Finding a target band gap among crystals of space group Cm

We are looking among 17 crystals of space group Cm for one with a band gap of 2.048 eV, give or take 0.080 eV. Candidates are calculated one by one with r2SCAN in VASP. Here is the known mean atomic mass for every candidate.

```
candidate,mean atomic mass (u)
MnCdTe2,106
Si3GeSn6,87
Al2GaInP4,45
Al3In2BN6,34
Hf2TiNbO8,52
TaNb3As2N2,80
Zr2Hf4CS5,89
Al2Ga2AsP3,45
MnCdSe2,81
GePb2C,125
Al3Ga3Sb4As2,77
Mg2ZnCdSeS3,50
ScGe2SbTe5,106
HfNbN2,75
Ta3NbAs2P2,106
Si11Sn,36
AlGaInP3,51
```

Within crystals of space group Cm, the band gap is mostly smaller when the mean atomic mass is higher, based on earlier results. We lean on that here.

1. We start with ScGe2SbTe5. Its band gap is 0.407 eV.
2. We fell short, so the next pick has a lower mean atomic mass. That is Hf2TiNbO8, with 52 u, giving 0.000 eV.
3. Against the rule of thumb, Hf2TiNbO8 ends up further from the target. Mean atomic mass is only part of the picture, so the search goes on. Since the value is too low, we try Al3In2BN6, which has a lower mean atomic mass of 34 u. Result: 2.022 eV.

This crystal fits the requirement, which wraps up the search after three runs.